This entry seeks, among 11 crystals of space group I-42m, one with an effective hole mass of 1.05 mₑ, within 0.04 mₑ. The effective hole mass is calculated for one candidate at a time with PBEsol in VASP.

Known values of the band gap from earlier calculations are collected for all candidates here.

```
candidate   band gap (eV)
AlGa3P4             1.474
Na2CdSnSe4          1.298
KLaHf2O6            4.070
NaLaHf2O6           3.998
KLaZr2O6            3.717
CsAg2PS4            1.150
Al2GaInSb4          0.549
K2AlInTe4           1.223
Al4As3P             1.239
Ca2GaAgTe4          1.185
LuScIn2O6           1.665
```

Among crystals of space group I-42m, a larger band gap has mostly gone with a larger effective hole mass in earlier results, and the search uses this to choose.

1. The search opens with K2AlInTe4, whose effective hole mass comes out as 0.59 mₑ.
2. Since the result falls short of the target, LuScIn2O6 follows, its band gap being larger at 1.665 eV. The result is 0.79 mₑ.
3. The value is below the target. A candidate with a larger band gap, KLaZr2O6 at 3.717 eV, gives 1.29 mₑ.

No match was found. Judging by the results gathered and the rule used to steer the search, the expected band gap lies between 1.665 eV and 3.717 eV, but none of the candidates not yet tried falls within it. Of the crystals computed, KLaZr2O6 came closest, at 1.29 mₑ.